LuTaO4 (P2/c): finding the biaxial strain in the (001) plane that gives the wanted strain normal to the plane

Goal: a strain normal to the plane of 1.79 % for LuTaO4 (P2/c), within 0.20 %, by adjusting the biaxial strain in the (001) plane. Calculations: PET-OMAD-S, UPET 0.3.1. Runs are possible at -3, -1.5, +1.5 and +3 % and at no other settings.

First run: +3 %, result -2.38 %. The result so far is too low. Since a crystal that is stretched in a plane usually gets thinner across it, I moved to +1.5 %, which gives -1.12 %.

By a straight line through the two latest results the target lies at about -2.0 %. At -1.5 %, the closest available, I get 1.08 %. The linear estimate from the last two points is about -2.5 %. I ran the closest available setting, -3 %, and got 1.87 %. This lies within the tolerance, which ends the search after four runs.